**The formation energy of crystals that contain aluminium: looking for a target value**

The target is a formation energy of -0.88 eV/atom, within 0.03 eV/atom, among 12 crystals that contain aluminium. Calculations with PBE in VASP 6.6.1 were done for one candidate at a time.

For each of the candidates, the volume per atom is known from previous calculations. These values are given below.

| candidate | structure | volume per atom (Å³) |
|---|---|---|
| TmMnAl9 | P6_3/mmc | 17.5 |
| Al5Co2Rh3 | C2/m | 12.8 |
| TbAl6Fe6 | Immm | 14.1 |
| LaAl2Ga2 | I4/mmm | 20.6 |
| GaAlSb2 | Pmn2_1 | 30.1 |
| Hf4AlInC2 | P-6m2 | 17.2 |
| V6AlSiC4 | P-6m2 | 10.8 |
| Al3RhRu2 | P-3m1 | 13.5 |
| NbAl2Ni9 | P4/mmm | 11.6 |
| AlCuRu2 | Pmm2 | 13.6 |
| TaAl2Ni | I-4m2 | 14.8 |
| LaScAl2O6 | I-42m | 10.4 |

The choice of candidates was guided by earlier results for crystals that contain aluminium, in which a larger volume per atom is mostly accompanied by a higher formation energy.

The calculation for TaAl2Ni, the first candidate, gives -0.22 eV/atom. Since the result is too high, I moved to LaScAl2O6, whose volume per atom is smaller at 10.4 Å³, and this gives -3.19 eV/atom. A linear estimate based on the last two results suggests a volume per atom of about 13.8 Å³. Of the remaining crystals, AlCuRu2 (13.6 Å³) lies nearest to this, and its result is -0.07 eV/atom. The last two results give a linear estimate of about 12.8 Å³ for the volume per atom. Among those left, Al5Co2Rh3 comes nearest at 12.8 Å³, and its result is -0.87 eV/atom. This is within the tolerance, so this crystal is the one that was being looked for.